This search covered 10 crystals of the NiAs type and sought a mean nearest-neighbour distance of 2.620 Å, within 0.030 Å. Each candidate was calculated individually with WC using SIESTA.

Each candidate is listed below together with its known mean atomic mass.

| candidate | mean atomic mass (u) |
|---|---|
| MoN | 55 |
| BP | 21 |
| CoSe | 69 |
| TaAs | 128 |
| MoP | 63 |
| AuSn | 158 |
| MgTe | 76 |
| InAu | 156 |
| GaSn | 94 |
| GeSn | 96 |

Earlier results for crystals of the NiAs type showed that those with a higher mean atomic mass mostly had a larger mean nearest-neighbour distance. This trend guided the choice of candidates.

The calculation for AuSn, the first candidate, yielded 2.840 Å. As the result was too high, TaAs followed, with a lower mean atomic mass of 128 u. It gave 2.617 Å. The result met the target of 2.620 Å within the tolerance, and this crystal was taken as the one sought.